Among 9 crystals of space group P-6m2, which one has an elastic constant C11 close to 43.9 GPa? We accept anything within 7.0 GPa. Each run is a PET-OMat-S calculation in UPET. We start from what earlier calculations give us. That is the volume per atom of every candidate, listed below.

```
candidate  volume per atom (Å³)
Ga6CuPt                  17.638
Eu3BiP                   39.957
KBa2PCl2                 35.612
Zr4ZnAlC2                17.303
RbAl6Au4                 19.198
V3Mn3SnPb                14.780
InNi4                    13.121
VAlHN2                    8.992
In2Ni3Cu                 14.316
```

Among crystals of space group P-6m2, earlier results link the two properties. A larger volume per atom mostly comes with a lower elastic constant C11. That guides the next choice. We start with VAlHN2. The result is 288.2 GPa. Above target. We go to Eu3BiP, with its larger volume per atom of 39.957 Å³, and get 34.6 GPa. The last two results define a straight line. That line reaches the target near a volume per atom of 38.821 Å³. So we take KBa2PCl2, at 35.612 Å³, and get 40.1 GPa. That result falls inside the tolerance. The search ends here with this crystal, after three runs.